**Finding the biaxial strain in the (001) plane that gives AlInAs2 (P-4m2) the density we want**

Which biaxial strain in the (001) plane gives AlInAs2 (P-4m2) a density of 4.83 g/cm³, to within 0.01 g/cm³? We find out by calculating with PBEsol in GPAW. The settings we can actually compute are -1.2, 0, +1.2 and +2.4 %, and that is the full list.

We begin with 0 %, which gives 4.78 g/cm³.

Right now we are too low. Here the physics helps: stretching a crystal usually lowers its density. That points us to -1.2 %, which gives 4.83 g/cm³.

We are within the tolerance now, so we can stop. In total it takes two runs.